The task is to find the share of Br replaced by I at which LiBr (rock salt) has a bulk modulus of 26.02 GPa, allowing a deviation of 0.40 GPa. To do so, we perform calculations with r2SCAN in GPAW. The calculations can be carried out only at the following settings: 0, 25, 50, 75 and 100 %.

At 25 %, the calculated value is 27.89 GPa. This is too high. Since a single run does not tell us in which direction to go, we make a second run at 0 %, which gives 31.80 GPa.

Since the last step took us further from the target, we try 50 %, on the opposite side. The result is 25.98 GPa. With this result the target is met within the tolerance. In total the search required three runs.